The biaxial strain in the (111) plane at which Si (diamond) reaches a set density

The target is a density of 2.25 g/cm³ for Si (diamond), with a tolerance of 0.01 g/cm³. The setting varied is the biaxial strain in the (111) plane. Each run uses PBE in VASP. Calculations are available only at -2, -1, 0, +1 and +2 %.

The search starts at 0 %. The result is 2.28 g/cm³.

A result that is too high calls for a change of setting. The change is chosen because stretching a crystal usually lowers its density. +1 % is taken next. It yields 2.25 g/cm³.

This is within the tolerance. The search ends here.